In this example we search 11 crystals of space group P4/nmm for a formation energy of -1.21 eV/atom, allowing 0.03 eV/atom, and we calculate the formation energy of one candidate at a time with PET-OMat-S+D3(BJ) in UPET 0.3.1. For each candidate the mean atomic mass is already known, as the following table shows.

```
candidate  mean atomic mass (u)
CsMgSb                    92.99
KMgSb                     61.72
CsCdP                     92.10
NaMgSb                    56.35
RbMgSb                    77.18
KCdP                      60.83
SrCaH4                    21.96
ZnSe                      72.18
RbCdP                     76.28
CaLiSb                    56.26
TiBrCl                    54.41
```

For crystals of space group P4/nmm, earlier results suggest that the mean atomic mass and the formation energy tend to rise together: a higher mean atomic mass mostly comes with a higher formation energy. This helps us choose among the candidates.

The search opens with CsMgSb, whose calculated formation energy is -0.58 eV/atom. Since the result is too high, TiBrCl comes next. Its mean atomic mass of 54.41 u is lower. The calculation gives -1.20 eV/atom. With this result inside the tolerance, we have found the crystal we were looking for.